With r2SCAN in the unnamed code, 12 crystals of space group R-3m are calculated one at a time until an electron–phonon coupling constant within 0.02 of 0.31 is found. The table below lists the Drude plasma energy of each candidate, taken from earlier calculations.

```
candidate	Drude plasma energy (eV)
TaAlC2	4.6
Sc2AsS	5.0
ScZrN2	6.5
IrRu	10.0
TiTaC2	6.3
Sc2PSe	4.4
TiVC2	4.9
ScNbC2	3.4
Ta2Al3Pt	4.0
Zr3C2	3.2
Ti2AlC	3.8
Zr3Mo2	4.0
```

Earlier work on crystals of space group R-3m shows that a higher Drude plasma energy is mostly found together with a larger electron–phonon coupling constant, and this is used to direct the search.

The calculation of Zr3Mo2, as first candidate, yields 0.79.

Above target. Next: Zr3C2, lower Drude plasma energy (3.2 eV). Result: 0.20.

Joining the two latest results by a straight line places the target near a Drude plasma energy of 3.3 eV. ScNbC2, with 3.4 eV, is the nearest remaining candidate and yields 0.30.

This crystal meets the target of 0.31, which concludes the search after three runs.